This search addresses the biaxial strain in the (001) plane at which WO2 (P4_2/mnm) attains a density of 10.506 g/cm³ (tolerance 0.030 g/cm³), using VASP at the PBEsol level. The accessible settings were limited to -1.2, 0, +1.2 and +2.4 %, and no intermediate values were considered.

The first run, at 0 %, gives 10.859 g/cm³. Because stretching a crystal usually lowers its density and the current value was too high, +2.4 % was chosen for the next run, giving 10.486 g/cm³. The tolerance is therefore satisfied, and the search was completed after two runs.